For H10C14SNO (P2_1/c), the pressure is sought at which the density comes to 1.66 g/cm³, within 0.01 g/cm³. Each run is a calculation with rVV10 in the unnamed code. The set of settings at which calculations were possible is limited to 0, 0.5, 1, 1.5 and 2 GPa.

The starting point is 0 GPa, for which the calculation returns 1.50 g/cm³. Given that the present result is too low, and given that pressure raises the density, the appropriate next setting is 1 GPa. It gives 1.59 g/cm³. On a linear estimate from the last two points, the target should be reached at roughly 1.78 GPa. At 2 GPa, the nearest setting available, the calculation gives 1.66 g/cm³. Since this agrees with the target of 1.66 g/cm³ to within the tolerance, the search concludes after three runs.

The following table gathers the runs described in this section, listed in the order in which they were performed.

| pressure (GPa) | density (g/cm³) |
|---|---|
| 0 | 1.50 |
| 1 | 1.59 |
| 2 | 1.66 |